# Matching a wanted effective electron mass within a set of crystals of four elements

In this section, 10 crystals of four elements were searched for one with an effective electron mass of 1.7 mₑ to within 0.1 mₑ. The runs were made one after another with LDA in GPAW. The atomic positions and cells had been relaxed with r2SCAN before the present calculations were made.

For each candidate, the band gap was available from previous calculations, as the table shows.

```
candidate	structure	band gap (eV)
Zn3HgSe2S2	Cm	0.48
Al4SeC2S	I-4	1.41
YScAl2N4	Pmmm	0.64
CdSi2SnO6	C2/c	2.89
Ga3InCd2S8	C2	0.90
AlIn2As2P	I-4m2	0.43
Li2TiTeO6	R3	2.41
Mg2Cd4Se3S3	P3m1	0.80
Mg3HgSe2S2	Pmm2	1.27
Li2SnTeO6	R3	2.04
```

Previous results had indicated that, among crystals of four elements, a larger band gap usually meant a larger effective electron mass, and candidates were chosen with this in view.

A first calculation, for Li2TiTeO6, gave an effective electron mass of 1.0 mₑ.

The result fell short of the target, and a candidate with a larger band gap was chosen, CdSi2SnO6 at 2.89 eV. This gave 1.7 mₑ.

With this, the crystal in question had been found, and the search concluded.